Among 13 crystals that contain nitrogen, I looked for one with a refractive index of 2.30 (within 0.03), calculating candidates one by one with LDA in Quantum ESPRESSO. These values refer to structures relaxed beforehand with PBEsol. The table below gives the minimum direct gap of the candidates, taken from earlier calculations.

| candidate | minimum direct gap (eV) |
|---|---|
| GaAl3N4 (P-43m) | 3.34 |
| AlN (zinc blende) | 4.14 |
| Si3N4 (Fd-3m) | 3.30 |
| GaBN2 (R3m) | 3.44 |
| Si3N4 (P6_3/m) | 4.31 |
| ScB3N4 (P3m1) | 1.81 |
| Si2N2O (Cmc2_1) | 4.87 |
| CaBe2N2 (P-3m1) | 2.81 |
| AlBN2 (R3m) | 3.87 |
| Li3N (P6/mmm) | 1.41 |
| SrMg2N2 (P4mm) | 1.38 |
| NaCNO (R3m) | 4.36 |
| ScGaInN3 (Imm2) | 1.43 |

The choice of the next candidate is guided by earlier results for crystals that contain nitrogen, in which a larger minimum direct gap mostly coincided with a lower refractive index.

Starting with Li3N, the result is 2.40. That is too high, so the next candidate should have a larger minimum direct gap: ScB3N4, at 1.81 eV. It gave 2.68. The rule of thumb failed for ScB3N4, whose result lies further from the target. Clearly the minimum direct gap is not the only influence. Since the result is above the target, I chose a crystal with a larger minimum direct gap, namely Si3N4 (Fd-3m) (3.30 eV), which gave 2.30. This crystal is accordingly the one that was being looked for, and no further candidates need to be examined.